At which share of Te replaced by Se does the entropy at 298 K of K2Te (antifluorite) come to 45.96 J/(K·mol of atoms), within 0.20 J/(K·mol of atoms)? This is determined with PET-OMAD-S in UPET. Calculations are available for 0, 25, 50, 75 and 100 % only.

At 25 %, the first run yields 47.51 J/(K·mol of atoms). The value exceeds the target, but the direction of change cannot be told from a single run. A further run at 0 % gives 48.49 J/(K·mol of atoms). A linear estimate from the last two runs places the target at about 65 %, so the nearest available setting, 75 %, is used. It gives 45.83 J/(K·mol of atoms). With 45.83 J/(K·mol of atoms) at 75 %, the target is reached, and the search is completed after three runs.